## Setting the volume per atom of PrBiTe2Cl2 (P4mm) by varying the strain along [110] under uniaxial stress

We determine the strain along [110] under uniaxial stress at which PrBiTe2Cl2 (P4mm) has a volume per atom of 27.443 Å³. The tolerance is 0.020 Å³. Calculations use PBE+D3(BJ) as implemented in VASP. Calculations are available only at -0.5, 0, +0.5 and +1 %.

The first run, at -0.5 %, gives 27.224 Å³.

The current result is too low. It is known that stretching a crystal usually gives it more volume. This points to 0 %, which yields 27.352 Å³.

A linear estimate from the last two runs points to about +0.36 %. We run the closest available setting, +0.5 %. This yields 27.444 Å³.

This is within the tolerance, so no further run is needed.